## Ti (bcc): setting the lattice parameter a by pressure

We look for the pressure that gives Ti (bcc) a lattice parameter a of 3.194 Å, to within 0.003 Å. Each run is a PBE calculation in VASP. We may pick from 0, 1.5, 3 and 6 GPa. No other setting can be run.

The search begins at 3 GPa, with a result of 3.221 Å. We know that pressure usually shortens the lattice parameters. The current value is too high. This points to 6 GPa as the next setting. The result is 3.194 Å. It meets the tolerance. In total the search took two runs.